For In4AsN3 (Amm2), the biaxial strain in the (010) plane is sought at which the mean nearest-neighbour distance equals 2.2753 Å to within 0.0008 Å. The runs were made in tblite 0.8.0 with GFN1-xTB. The choice of setting is confined to -2, -1, 0, +1 and +2 %, as runs cannot be performed anywhere else.

A first run was made at 0 %, giving 2.2809 Å.

Because stretching a crystal usually moves its atoms apart, a value that is too high indicates on which side the next setting should lie. The run is therefore made with -1 %. It gives 2.2758 Å. The value is accepted, since it falls within the tolerance of the target. The search ends after two runs.